Using LDA in FLEUR MaX-R8.1, we search for the biaxial strain in the (001) plane at which the band gap of SrSe (rock salt) equals 2.02 eV, give or take 0.01 eV. The geometries used here come from an earlier relaxation with PBEsol. Calculations are available only at -3, -1.5, 0, +1.5 and +3 %, so the answer has to be one of these settings.

We begin at +3 % and obtain 2.05 eV.

The first run used a setting at the end of the available range, and its result was too high. Only settings on one side therefore remain, and the next to try is 0 %, which gives 2.00 eV.

From a straight line through the two latest points, the target should lie at roughly +1.2 %. A run at +1.5 %, the nearest setting to this, yields 2.02 eV.

The result is therefore acceptable and no further runs are needed.